We searched 11 crystals of space group R-3m for one with a volume per atom of 34.9 Å³ (within 1.0 Å³). Candidates were calculated one after another with MACE-MPA-0 in MACE. The mean atomic mass was already known for every candidate and is listed below.

```
candidate,mean atomic mass (u)
AlCu6Ir,75
ZrHgN2,80
Hf3Ti2N5,70
Li4BrCl3,27
Mg2SbBr,63
KDyTe2,114
Sn2SbBr,110
LaSm,145
Co2Cu3O5,39
NaCoO2,28
ZnPb3Se4,125
```

Among crystals of space group R-3m, a higher mean atomic mass had mostly gone with a larger volume per atom in earlier results, and we chose candidates accordingly.

First calculated was Li4BrCl3, with a volume per atom of 18.2 Å³. Too low. The next candidate, ZrHgN2, had a higher mean atomic mass of 80 u and came out at 13.7 Å³. The result of ZrHgN2 moved away from the target despite its mean atomic mass, so the rule of thumb did not hold here. We continued. Since the result was too low, we chose LaSm, with a higher mean atomic mass (145 u). Its result was 35.4 Å³. So this was the crystal in question, found after three runs.